# Matching a target ionisation energy within films that contain silicon

This section searches 13 films that contain silicon for an ionisation energy of 4.82 eV, with a tolerance of 0.10 eV. The ionisation energy is calculated for each candidate in turn, with PBE in VASP 6.6.1. The candidates and their band gap, as found in earlier calculations, are as follows.

```
candidate          crystal structure             film  band gap (eV)
SnGeSiC(11-20)                   R3m            7.5 Å           0.19
Si2Ge3Sn(100)                  I-4m2  8.2 Å, H-capped           0.88
Si3GeSn2(010)                     Cm  6.2 Å, H-capped           1.21
ZnSiN2(11-20)                    R3m            7.7 Å           1.19
Zn3Si2GeN6(10-10)               P31m            9.4 Å           0.70
Li4SiGeS6(010)                    Cm           11.8 Å           2.42
GeSiC2(110)                    I-42d  9.5 Å, H-capped           2.18
Y2Si3N4O3(100)               P-42_1m            3.8 Å           2.55
SiO2(001)                     rutile            6.7 Å           2.26
Si2PbC3(100)                    Imm2            9.8 Å           0.19
SiGe3Sn2(010)                     Cm  6.4 Å, H-capped           1.17
SiC3(11-20)                      R3m            4.3 Å           0.51
SiCO4(010)                        Cc            7.8 Å           5.64
```

In earlier results for films that contain silicon, band gap and ionisation energy have mostly risen together, a larger band gap going with a higher ionisation energy. This helps decide which candidate to try.

First, Si2Ge3Sn(100) is calculated. Its ionisation energy is 4.41 eV.

That is too low, so a crystal with a larger band gap comes next: Si3GeSn2(010), whose band gap is 1.21 eV. It gives 4.70 eV.

Too low, so GeSiC2(110) is tried next, with a larger band gap of 2.18 eV. Its result is 4.81 eV.

This is the crystal the search was looking for, found after three runs.